At which biaxial strain in the (0001) plane does the volume per atom of NiRu (R-3m) reach 12.784 Å³, to within 0.030 Å³? Calculations with SevenNet-0 in SevenNet answer the question. The available runs cover -1, 0, +1 and +2 % and nothing in between.

The first run, at +2 %, gives 12.865 Å³.

It is known that stretching a crystal usually gives it more volume. With the current value too high, the search moves to +1 % and obtains 12.718 Å³. None of the settings works. The target of 12.784 Å³ lies between the values from +1 % and +2 %, adjacent settings that both fall outside the tolerance. Of these, +1 % is closer, with 12.718 Å³. Interpolating linearly, the target corresponds to about +1.4 %.